This section follows a search for the biaxial strain in the (001) plane at which the band gap of Li5CuSO2 (P4/mmm) equals 2.54 eV within 0.01 eV, using RPBE in SIESTA. We cannot choose the setting freely, because runs are possible only at -1.2, 0, +1.2 and +2.4 %.

We start at 0 % and obtain 2.58 eV. That is too high, and a single run does not show which way to move, so a second run follows at −1.2 %. It gives 2.62 eV. A straight line through the last two runs reaches the target at about +1.2 %. The nearest setting available is +1.2 %, which gives 2.54 eV. Since this lies within the tolerance, no further runs are needed. In total the search took three runs.

The following table summarises the runs made, keeping the order in which they were done.

\begin{tabular}{lr}
\hline
strain (\%) & band gap (eV) \\
\hline
0 & 2.58 \\
-1.2 & 2.62 \\
1.2 & 2.54 \\
\hline
\end{tabular}